Selection of a crystal by density from crystals of space group P-3m1

We screen 10 crystals of space group P-3m1 for a density of 3.1 g/cm³, within 0.3 g/cm³, calculating one candidate after another with PET-OMat-S in UPET.

The mean atomic mass of each candidate is already known:

| candidate | mean atomic mass (u) |
|---|---|
| Fe3Co4Ni2Si3 | 50 |
| MgBe2N2 | 14 |
| In4Cu7Pd | 84 |
| NiCuRu4 | 88 |
| LiCuSi2B2 | 25 |
| VWSb2 | 120 |
| AgPtSn2 | 135 |
| K3AgSe2O8 | 37 |
| Ti4Sn2CN | 57 |
| BaSr2S3 | 68 |

Among crystals of space group P-3m1, a higher mean atomic mass has mostly gone with a higher density in earlier results. The search uses this as a guide.

1. The first candidate is Ti4Sn2CN, with a density of 6.4 g/cm³.
2. Too high, so we move to a lower mean atomic mass: MgBe2N2, with 14 u, gives 3.0 g/cm³.

The result meets the target of 3.1 g/cm³ within tolerance, and the search ends with this crystal after two runs.